### Volume per atom of Ge3Sn (P6_3mc) as a function of strain along [0001] under uniaxial stress: locating a target value

This section determines, by PBE calculations in GPAW, the strain along [0001] under uniaxial stress that brings the volume per atom of Ge3Sn (P6_3mc) to 26.6 Å³ with a tolerance of 0.1 Å³. Calculations can be run only at the following settings: -3, -1.5, 0, +1.5 and +3 %.

The first run, at 0 %, gives 26.9 Å³. It is known that stretching a crystal usually gives it more volume. With the present value too high, the search therefore moves to -1.5 %, which returns 26.6 Å³. This is within tolerance of the target, so the search ends here.